### Finding the thickness of a film with (11-20) faces that gives CdSiN2 (R3m) a chosen minimum direct gap

At which thickness of a film with (11-20) faces does the minimum direct gap of CdSiN2 (R3m) come to 0.39 eV, within 0.02 eV? The following runs with PBE in CP2K settle this. The available settings are 4.8, 6.3, 7.9 and 9.5 Å. Calculations at any other setting cannot be requested.

A first run at 6.3 Å yields 0.75 eV. The result lies above the target. A second run at 4.8 Å is needed to find the direction, and it gives 0.83 eV. Moving that way made things worse, so the next run is at 9.5 Å, on the opposite side. It yields 0.38 eV. With that, the target is reached within the tolerance and the workflow stops.